Which of 11 films that contain indium has a surface energy of 0.52 J/m², within 0.04 J/m²? To find out, the surface energy was calculated for one candidate after another with PBE in the unnamed plane-wave code.

The following table shows the mean nearest-neighbour distance of each candidate, which was obtained in earlier calculations.

| candidate | crystal structure | film | mean nearest-neighbour distance (Å) |
|---|---|---|---|
| ScInN2(110) | P4/mmm | 11.5 Å | 2.2511 |
| Al2InN3(11-20) | P3m1 | 9.8 Å | 1.9050 |
| AlInO3(11-20) | R3m | 9.8 Å | 1.9094 |
| InCuSe2(110) | I-42d | 4.1 Å | 2.4560 |
| In2AsP(11-20) | R3m | 10.7 Å | 2.5888 |
| InAs(110) | zinc blende | 19.7 Å | 2.6665 |
| In3Ag5(11-20) | P-3m1 | 7.8 Å | 2.8902 |
| AlInAs2(11-20) | R3m | 6.3 Å | 2.5146 |
| InCuO2(11-20) | P6_3/mmc | 8.4 Å | 1.9148 |
| GaInBAs3(11-20) | P3m1 | 3.9 Å | 2.2516 |
| ScAl2InO6(001) | P2_1/c | 7.7 Å | 1.8532 |

Earlier results for films that contain indium show that those with a larger mean nearest-neighbour distance mostly have a lower surface energy, and this was used to guide the choice of candidates.

The calculation for InCuO2(11-20), the first candidate, gives 0.81 J/m². As this is too high, a crystal with a larger mean nearest-neighbour distance was needed, and ScInN2(110), at 2.2511 Å, gives 0.87 J/m². The result for ScInN2(110) moved away from the target, against the rule of thumb, so the mean nearest-neighbour distance is clearly not all that matters. The search continues below. Since the result is too high, I moved to AlInAs2(11-20), whose mean nearest-neighbour distance is larger at 2.5146 Å, and this gives 0.57 J/m². The last two results give a linear estimate of about 2.5585 Å for the mean nearest-neighbour distance. Among those left, In2AsP(11-20) comes nearest at 2.5888 Å, and its result is 0.50 J/m². This meets the target: In2AsP(11-20) gives 0.50 J/m², after four runs altogether.